Which biaxial strain in the (100) plane gives Cu3SbS4 (I-42m) the maximum zone-centre phonon frequency without LO shift we want?

For Cu3SbS4 (I-42m), the aim is a maximum zone-centre phonon frequency without LO shift of 311.4 cm⁻¹, within 0.4 cm⁻¹. The question is what biaxial strain in the (100) plane gets there, and PET-MAD-S 1.6 calculations in UPET answer it. Runs are possible at 0, +0.8, +1.6 and +2.4 %, and at no other settings.

To begin with, a calculation at 0 % yields 316.7 cm⁻¹. With the first run at a limit of the range and its value too high, the remaining candidates all lie on one side. Trying +1.6 % next gives 311.4 cm⁻¹. This lands close enough to the target of 311.4 cm⁻¹, and the search stops there.